Selecting from crystals of space group P4/mmm by longitudinal speed of sound

We are given 13 crystals of space group P4/mmm. We look for one whose longitudinal speed of sound equals 4.596 km/s to within 0.100 km/s. Each candidate is calculated separately with PET-OMat-S in UPET. For each candidate, the mean nearest-neighbour distance is known from earlier work. We list them here.

```
candidate   mean nearest-neighbour distance (Å)
AlInAs2                                   2.771
Mn2ZnAg                                   2.708
Fe6PtGe                                   2.564
AgMo                                      2.665
HfNbN2                                    2.244
NdSn2Pb                                   3.417
Al6CoPtRu4                                2.570
GePb3S4                                   2.845
Al3Co2Ag                                  2.526
Al2AsP                                    2.596
MnFeNi6                                   2.492
TiTaW2                                    2.783
MnCuTe2                                   2.799
```

For crystals of space group P4/mmm, earlier results link the mean nearest-neighbour distance to the longitudinal speed of sound. A larger mean nearest-neighbour distance mostly comes with a lower longitudinal speed of sound. The search follows this trend.

A first calculation for Al2AsP yields a longitudinal speed of sound of 6.448 km/s. We are above the target. We therefore move to a larger mean nearest-neighbour distance. The candidate MnCuTe2 has 2.799 Å and gives 3.406 km/s. We draw a straight line through the last two results. It reaches the target near a mean nearest-neighbour distance of 2.720 Å. The closest candidate left is Mn2ZnAg (2.708 Å), which gives 4.245 km/s. A straight line through the last two results puts the target at a mean nearest-neighbour distance of about 2.670 Å. Of the remaining crystals, AgMo comes nearest, with 2.665 Å. It gives 4.643 km/s. That is close enough to 4.596 km/s. This crystal is our answer.